### Finding the biaxial strain in the (001) plane that gives CsCdCl3 (cubic perovskite) a chosen strain normal to the plane

At which biaxial strain in the (001) plane does the strain normal to the plane of CsCdCl3 (cubic perovskite) reach −1.0 %, to within 0.2 %? Calculations with PBE in ABINIT 10.8.3 are used to find out. Runs are possible at -3, -1.5, +1.5 and +3 % and at no other settings.

The search starts at −3 %. The result there is 2.4 %. The current value is too high. It is known that a crystal that is stretched in a plane usually gets thinner across it, so the appropriate next step is −1.5 %, for which the value is 1.1 %. The last two points, joined by a straight line, reach the target at about +0.9 %. The closest available setting, +1.5 %, gives −1.0 %. The result falls within the tolerance, so no further runs are needed. In all, three runs were made.

The following table summarises each run in turn, in the order in which the calculations were done.

```
strain (%)	normal strain (%)
-3	2.4
-1.5	1.1
1.5	-1.0
```